Calculations with PET-OMAD-S, performed in UPET, were used to establish at which pressure the lattice parameter c of Si3Ge2SnC2 (Amm2) came to 10.68 Å within a tolerance of 0.01 Å. The calculations were restricted to 0, 1.5, 3 and 6 GPa, and no other settings were available.

The first run, at 3 GPa, gave 10.62 Å.

The current value was too low, and because pressure usually shortens the lattice parameters, the search turned to the side this implied. At 0 GPa the result was 10.73 Å.

A straight line through the last two results reached the target at about 1.4 GPa. The nearest available setting was 1.5 GPa, which gave 10.67 Å.

This met the target of 10.68 Å within the tolerance, and no further runs were made.

All runs from the preceding account are collected in the table below, in chronological order.

```
pressure (GPa)  c (Å)
3               10.62
0               10.73
1.5             10.67
```